The goal is the share of Zn replaced by Mg that brings the volume per atom of Zn3HgSe2S2 (Amm2) to 26.218 Å³, with a tolerance of 0.100 Å³. The runs use MACE-MPA-0 in MACE 0.3.16. The available runs cover 0, 33.3, 66.7, 83.3 and 100 % and no other settings.

A first run at 66.7 % returns 25.309 Å³.

To find the direction after a result below the target, we run at 100 % and obtain 26.228 Å³.

This value falls within the tolerance, and the search concludes.

By interpolation, the runs give about 99.6 % as the setting for exactly 26.218 Å³.